The question here is at which share of Pd replaced by Ni the lattice parameter a of La2Zn3Pd4Ge3 (P6/mmm) reaches 5.2817 Å, within 0.0060 Å. We answer it with PBEsol calculations in VASP. Only a fixed set of settings is available for runs, namely 0, 25, 50, 75 and 100 %.

At 0 %, the first calculation gives 5.3929 Å. The first run already used the setting at one end of the range, and the result came out too high. That leaves only the settings on one side, so the next run uses 25 %, which gives 5.3727 Å. Going further in the same direction, the run at 50 % gives 5.3429 Å.

That moved in the right direction, just not far enough. The next run is at 75 %, with a result of 5.3153 Å. The step helped but did not get us there, so we push on to 100 %, which gives 5.2823 Å. That lands within the tolerance, so we are done after five runs.